### Selecting from crystals that contain aluminium by elastic constant C33

The question here is which of 13 crystals that contain aluminium has an elastic constant C33 of 157 GPa, within 10 GPa. The elastic constant C33 was calculated with PBE in VASP 6.6.1, for one candidate at a time. The table below gives the volume per atom for each candidate, as obtained in earlier calculations.

\begin{tabular}{lrr}
\hline
candidate & structure & volume per atom (Å³) \\
\hline
Al3RhIr2 & P4/mmm & 13.6 \\
Al2BiAs & P-4m2 & 28.0 \\
AlIn2P3 & I-4m2 & 24.4 \\
Al3In2As3P2 & R3m & 24.6 \\
Al3BiSbP & P3m1 & 27.8 \\
SrZnAlSi2 & P3m1 & 22.6 \\
Al2Pt & I4/mmm & 15.3 \\
GaAlAs2 & P-4m2 & 23.7 \\
Al3Ga2AsP4 & R3m & 21.4 \\
TiAlCu & P3m1 & 15.0 \\
ZnAlInSe4 & I-4 & 26.5 \\
Al2TlP3 & I-4m2 & 23.0 \\
AlGa3Sb4 & P-4m2 & 30.0 \\
\hline
\end{tabular}

In earlier results for crystals that contain aluminium, the volume per atom and the elastic constant C33 mostly move in opposite directions, so that a larger volume per atom goes with a lower elastic constant C33. We use this to pick candidates.

1. Starting with Al2BiAs, we obtain an elastic constant C33 of 77 GPa.
2. Since the result is too low, we moved to a smaller volume per atom and calculated Al2TlP3 (23.0 Å³), obtaining 100 GPa.
3. This is below the target, so we turned to Al3Ga2AsP4, whose volume per atom of 21.4 Å³ is smaller. Its result is 157 GPa.

With this result, the crystal is identified after three runs.